# Finding the biaxial strain in the (001) plane that gives BP (zinc blende) a target strain normal to the plane

We determine the biaxial strain in the (001) plane at which BP (zinc blende) has a strain normal to the plane of -1.52 %. The tolerance is 0.10 %. Calculations use WC as implemented in SIESTA. Calculations are available only at -3, -1.5, +1.5 and +3 %.

We begin with -3 %, which gives 1.43 %. The result to date is too high. The next step follows from the fact that a crystal that is stretched in a plane usually gets thinner across it. Setting +1.5 % gives -0.74 %.

Fitting a straight line to the last two points gives roughly +3.1 %. The nearest setting we can use is +3 %. It returns -1.48 %. This is within the tolerance, so no further run is needed.

A complete list of runs, in order of execution, follows.

| strain (%) | normal strain (%) |
|---|---|
| -3 | 1.43 |
| 1.5 | -0.74 |
| 3 | -1.48 |